Tuning the lattice parameter b of Ti2In3Au3 (Amm2) through the pressure

I looked for the pressure at which Ti2In3Au3 (Amm2) has a lattice parameter b of 6.040 Å, within 0.005 Å. The runs used PBEsol in SIESTA. We can only run it at 0, 1.5, 3, 4.5 and 6 GPa.

At 0 GPa, the result was 6.096 Å. The value is too high. From physics, pressure usually shortens the lattice parameters. So the next run uses 3 GPa. The result is 6.042 Å. This lies within the tolerance of the target. The search took two runs.